The search covers 11 crystals of space group R3m that contain sulfur, of which one with a minimum direct gap of 1.53 eV, to within 0.06 eV, is required. Each candidate is calculated individually with r2SCAN in VASP. Relaxation of the crystal structures was carried out in advance with PBE+D3(BJ).

For each candidate, the mean atomic mass is already available and is listed below.

| candidate | mean atomic mass (u) |
|---|---|
| Ga4TeSe2S | 74.6 |
| WMoS4 | 68.0 |
| Ga4Se3S | 68.5 |
| InSbTe2S | 104.8 |
| MoSeS | 69.0 |
| Sb4Te3S3 | 96.6 |
| W2SeS3 | 90.5 |
| Ga2SeS | 62.6 |
| In4TeSeS2 | 91.2 |
| BiSbTe2S | 123.6 |
| Mo2SeS3 | 61.2 |

Among crystals of space group R3m that contain sulfur, a higher mean atomic mass has in earlier results mostly gone together with a smaller minimum direct gap. The search draws on this tendency.

The first calculation, for WMoS4, gives a minimum direct gap of 1.68 eV.

To lower the result, the search moves to a higher mean atomic mass, selecting MoSeS (69.0 u). The value obtained is 1.77 eV.

The result for MoSeS has moved away from the target, contrary to the rule of thumb, which indicates that the mean atomic mass is not the only factor involved. The search nonetheless continues. Since the value exceeds the target, the next candidate should have a higher mean atomic mass. The choice falls on W2SeS3 (90.5 u), which gives 1.59 eV.

The result matches the target of 1.53 eV, so this crystal is the one sought.